The target is a melting point of 3314.0 K (within 30.0 K) for Re (hcp). Calculations with r2SCAN in VASP 6.6.1 locate the required pressure. Melting was simulated with a machine-learned potential, and the result corrected to r2SCAN. Within this study, simulations are restricted to 0, 2.5, 5 and 10 GPa.

Starting from 2.5 GPa, the result is 2950.3 K. Below target after one run, the search continues at 0 GPa, with a result of 2685.3 K. The linear estimate from the last two runs is about 5.9 GPa. At 5 GPa, nearest to it, the result is 3082.8 K. Next comes 10 GPa, the setting closest to the linear estimate of about 7.9 GPa. It gives 3317.2 K. Agreement with the target of 3314.0 K is within the tolerance, which concludes the search after four runs.